At which strain along [1-100] under uniaxial stress would the effective hole mass of HfS2 (CdI2 type) come to 0.503 mₑ, within 0.010 mₑ? We answered this with GLLB-SC runs in GPAW 26.7.0. Structural relaxation had been done separately, with PBE+D3(BJ). The available runs covered -2, -1, 0, +1 and +2 % and no other settings.

The first run, at 0 %, gave 0.739 mₑ.

The value was above the target, and the direction was not yet known, so we tried +1 % next. This gave 0.740 mₑ.

Reversing direction, we ran at -2 %, with a result of 0.510 mₑ.

This met the target of 0.503 mₑ within the tolerance after three runs in total.